Among 11 crystals of space group Imm2, we look for a formation energy of -1.295 eV/atom. A deviation of up to 0.100 eV/atom is accepted. Candidates are calculated one by one with PBEsol, using VASP 6.6.1. From earlier calculations, the mean nearest-neighbour distance of each candidate is known:

<table>
<tr><th>candidate</th><th>mean nearest-neighbour distance (Å)</th></tr>
<tr><td>CsRbAl2As2O7</td><td>1.97</td></tr>
<tr><td>HfTiWN3</td><td>2.13</td></tr>
<tr><td>Hf4NbC3N2</td><td>2.24</td></tr>
<tr><td>NaLaZr2O6</td><td>2.14</td></tr>
<tr><td>HfTi2VO8</td><td>1.94</td></tr>
<tr><td>Si2Ge3Sn</td><td>2.43</td></tr>
<tr><td>GaSb2P3</td><td>2.50</td></tr>
<tr><td>Si3GeC2</td><td>1.98</td></tr>
<tr><td>Hg5Te4Se</td><td>2.75</td></tr>
<tr><td>In2BSb3</td><td>2.47</td></tr>
<tr><td>Si3GeSn2</td><td>2.47</td></tr>
</table>

In crystals of space group Imm2, mean nearest-neighbour distance and formation energy mostly rise together: a larger mean nearest-neighbour distance goes with a higher formation energy. Earlier results show this, and we use it here.

The first candidate is Si2Ge3Sn. Its formation energy comes out at 0.042 eV/atom.

Since the result is too high, we choose a crystal with a smaller mean nearest-neighbour distance. This is NaLaZr2O6, at 2.14 Å. Its result is -3.280 eV/atom.

A straight line through the last two results reaches the target at a mean nearest-neighbour distance near 2.31 Å. The closest candidate still left is Hf4NbC3N2 (2.24 Å), which gives -1.365 eV/atom.

So this is the crystal we were looking for.